Question: which of 14 crystals that contain scandium has a band gap of 1.9 eV, within 0.2 eV? The band gap is calculated for one candidate at a time with r2SCAN in VASP. Formation energy of each candidate, from earlier calculations:

```
candidate     structure  formation energy (eV/atom)
Sr2ScTaO6        P4/mmm                       -3.46
YSc2InN4           P2/m                       -1.56
Y2ScIn5N8            Pm                       -0.74
BaSc2TiO6           R32                       -3.35
ScTlCu2O4         P-3m1                       -1.63
Sc2GaInS6         P-6m2                       -1.31
LaMgScO4           I4mm                       -3.30
Y3Sc3FeP2          Amm2                       -0.72
YSc4Al4GaN10         C2                       -1.58
ScTaO4             C2/m                       -3.48
ScInN2           P4/mmm                       -1.03
Sc7InN8            Cmmm                       -1.92
LaSc3O6            Imm2                       -3.77
Sc2GaInN4            Pm                       -1.12
```

Among crystals that contain scandium, those with a higher formation energy have mostly had a smaller band gap in earlier results. The choice follows this trend.

For Y2ScIn5N8, calculated first, the result is 1.3 eV.

Being below the target, this result points to a crystal with a lower formation energy. Sc2GaInN4, whose formation energy is -1.12 eV/atom, gives 2.0 eV.

This crystal meets the target within tolerance, found after two runs. End of search.